# Tuning the strain normal to the plane of Al13CdCo2 (Amm2) by biaxial strain in the (001) plane

At which biaxial strain in the (001) plane does Al13CdCo2 (Amm2) have a strain normal to the plane of −1.063 %, within 0.200 %? This is determined with WC calculations in SIESTA 5.4.2. Only the following settings are available for runs: -1, -0.5, +0.5 and +1 %.

The first run, at −0.5 %, gives 0.936 %. A crystal that is stretched in a plane usually gets thinner across it. As the value is too high, +0.5 % is the next setting to try. It gives −1.041 %. With this result inside the tolerance, the search ends. It took two runs.